The question is at which thickness of a film with (10-10) faces the minimum direct gap of GaCuO2 (P6_3/mmc) reaches 2.838 eV, within 0.020 eV. I answered it with HSE06+D3(BJ) calculations in the unnamed plane-wave code. The crystal structures were relaxed beforehand with PBE, not with the method used for these values. Only the following settings are available for the runs: 5.2, 7.9, 10.5 and 13.1 Å.

The first run, at 7.9 Å, gives 2.588 eV. Too low, but a single run doesn't show the trend. A second run at 10.5 Å gives 2.505 eV. That step went the wrong way, so the next run is on the other side, at 5.2 Å. It gives 2.832 eV. That is within the tolerance, so the search stops here.